# A target effective electron mass among crystals of three elements

The goal is an effective electron mass of 0.23 mₑ, with a tolerance of 0.02 mₑ, among 9 crystals of three elements. We work through them one by one with PBEsol+D3 calculations in SIESTA. So before starting, here is the band gap of each candidate, as found in earlier calculations.

```
candidate        band gap (eV)
Al2TeSe (R3m)             0.90
ZnGeBr6 (R3)              1.19
Cd6SeS5 (P31m)            1.24
InSbSe3 (R3m)             0.34
MgZnI4 (P2/m)             2.12
Al2InAs3 (P3m1)           0.95
BaSrO4 (Cmmm)             2.43
KBiO3 (R-3)               1.15
K2HF (P4/mmm)             3.92
```

So for crystals of three elements, the earlier results suggest a rule: when the band gap is larger, the effective electron mass is mostly larger too. We use that to pick candidates.

First we calculate MgZnI4. The result is 0.46 mₑ.

Since that's too high, we look for a smaller band gap. For Al2TeSe the band gap is 0.90 eV, and the result is 0.38 mₑ.

The result is above the target, so we pick a crystal with a smaller band gap, namely InSbSe3 at 0.34 eV, and get 0.24 mₑ.

This result falls within the tolerance, which makes this crystal the one being looked for.